# The Fermi velocity of Ir (fcc) as a function of the shear strain between [110] and [001]

For Ir (fcc), the aim is a Fermi velocity of 8.085 ×10⁵ m/s, within 0.007 ×10⁵ m/s, and the quantity to be varied is the shear strain between [110] and [001]. The calculations were carried out at the r2SCAN level in GPAW. Calculations are, however, available only at 0, +1.5, +3 and +4.5 %, so the answer must be drawn from these settings alone.

Starting at 0 %, one obtains 8.108 ×10⁵ m/s. +1.5 % is taken next, because the first run, made at the outermost setting, returned a value that was too high and so left only one direction open. The value at +1.5 % is 8.085 ×10⁵ m/s. With the target met to within the tolerance, nothing further is required.